Search of crystals of space group Im-3m for a given shear modulus

Goal: among 13 crystals of space group Im-3m, find one with a shear modulus of 12 GPa, within 3 GPa. Shear modulus is calculated one candidate at a time with SevenNet-l3i5 in SevenNet.

Earlier calculations supply mean nearest-neighbour distance for all candidates, listed below.

```
candidate,mean nearest-neighbour distance (Å)
Zr4Ni7Ge6,2.519
CsK3Br4,3.602
RuW7,2.754
Al7Pd3,2.586
Ti3Ru5,2.664
Mn3AlNi4,2.516
Cs3KBr4,3.748
YAl3F12,1.828
Fe5Mo3,2.537
Y4InCu3,3.099
Mg4Ag3Au,2.883
MnAl3Ni4,2.499
Y4In3Cu,3.222
```

Guide for the selection: in earlier results for crystals of space group Im-3m, mean nearest-neighbour distances and shear moduli mostly move in opposite directions.

Starting with Fe5Mo3, the shear modulus comes out as 77 GPa. Result too high. Next candidate Cs3KBr4, mean nearest-neighbour distance 3.748 Å, larger than before. Result 6 GPa. Linear estimate: mean nearest-neighbour distance near 3.646 Å. CsK3Br4, at 3.602 Å, is nearest among those left and gives 7 GPa. Straight-line estimate for mean nearest-neighbour distance: 2.872 Å. Of the remaining crystals, Mg4Ag3Au (2.883 Å) comes closest. Result 13 GPa. The result is close enough to 12 GPa, so this crystal is the one. Search finished.